The aim is to find, among 11 films that contain indium, a crystal whose surface energy is 1.837 J/m² to within 0.060 J/m². Candidates are calculated one after another using PET-OMAD-S in UPET. Values of the mean nearest-neighbour distance, known from earlier calculations, are listed for all candidates below.

| candidate | crystal structure | film | mean nearest-neighbour distance (Å) |
|---|---|---|---|
| InNi2Sn(110) | Heusler | 9.0 Å | 2.628 |
| In2SbP(11-20) | P3m1 | 6.6 Å | 2.600 |
| InAlN2(010) | Pna2_1 | 6.6 Å | 1.899 |
| Ta4InTe4Se4(001) | F-43m | 16.5 Å | 2.602 |
| Al3GaInAs5(100) | Imm2 | 6.1 Å | 2.474 |
| Al3In2As5(11-20) | R3m | 4.1 Å | 2.455 |
| Al3Ga2InAs6(010) | Cm | 18.3 Å | 2.459 |
| InAg2Au(11-20) | P3m1 | 6.0 Å | 2.725 |
| Al3In2P5(11-20) | R3m | 8.0 Å | 2.390 |
| YScInN3(11-20) | P3m1 | 8.4 Å | 2.182 |
| GaIn2SbAs2(11-20) | P3m1 | 4.3 Å | 2.548 |

In earlier results for films that contain indium, the mean nearest-neighbour distance and the surface energy mostly move in opposite directions, so that a larger mean nearest-neighbour distance tends to accompany a lower surface energy. This informs the choice of candidate.

Calculation begins with GaIn2SbAs2(11-20), which gives 0.386 J/m².

The value lies below the target. Moving to a smaller mean nearest-neighbour distance, the next choice is InAlN2(010) (mean nearest-neighbour distance: 1.899 Å), with the result 1.816 J/m².

With this result inside the tolerance, the crystal is identified and the search stops.